# Searching crystals of space group P3m1 that contain silver for a chosen elastic constant C11

Here the goal is an elastic constant C11 of 148.8 GPa, to within 10.0 GPa, and the candidates are 14 crystals of space group P3m1 that contain silver. Using PET-OMat-S in UPET 0.3.1, we calculate them one at a time.

Earlier calculations already give the formation energy of each candidate, as listed below.

```
candidate    formation energy (eV/atom)
Ag2RhIr                           0.157
CoAgAu4Sn6                       −0.130
CuAgIr                            0.174
AgPd2Sn2                         −0.369
TiCuAg                            0.092
AlCo5Ag6                          0.255
CuAgAuSn                          0.029
In5Ni2Ag2Bi                       0.001
CuAg2Sn                           0.141
ScAgS2                           −1.223
CuAg2Ir3                          0.198
Co5Ag6Au                          0.255
InAgSe2                          −0.358
MgGa2AgGe2                        0.041
```

Among crystals of space group P3m1 that contain silver, a higher formation energy has mostly gone together with a higher elastic constant C11 in earlier results. That helps decide which candidate to try. First up is CoAgAu4Sn6, and its elastic constant C11 is 86.4 GPa. The value lies below the target. A crystal with a higher formation energy should help, so TiCuAg (0.092 eV/atom) is next, giving 151.8 GPa. So this is the crystal we set out to find, and it took two runs to get there.